**Electron affinity across films with (100) faces: a targeted search**

With PBEsol in GPAW, 9 films with (100) faces are calculated one at a time until an electron affinity within 0.07 eV of 4.46 eV is found. The candidates and their band gap, as obtained in earlier calculations, are set out below.

```
candidate      crystal structure                    film  band gap (eV)
CdPbSe2(100)              Pmn2_1                   6.1 Å           0.73
Sc2GeTe4(100)              I-4m2                  11.7 Å           0.52
LiCuS2(100)                 Pnnm                   8.8 Å           0.63
Hf5S2O8(100)                   –  12 Å, S at the surface           1.43
ZnHgSe2(100)              Pna2_1                   7.2 Å           1.08
ZrTiO4(100)                I-4m2                   7.8 Å           3.03
Te5Se(100)                    C2                  17.6 Å           0.40
Al4N3F3(100)                  C2                   8.1 Å           1.49
Mg5ZnO6(100)                C2/m                  12.7 Å           3.20
```

Earlier results for films with (100) faces show that those with a larger band gap mostly have a smaller electron affinity. This guides the choice of candidates.

1. Candidate 1: Mg5ZnO6(100). Result: 1.87 eV.
2. This is too low, so a crystal with a smaller band gap is taken next: Sc2GeTe4(100), with 0.52 eV. It gives 4.31 eV.
3. The result falls short of the target. The next candidate therefore has a smaller band gap: Te5Se(100) (0.40 eV), which gives 4.48 eV.

The result matches the target of 4.46 eV, so this crystal is the one looked for, found after three runs.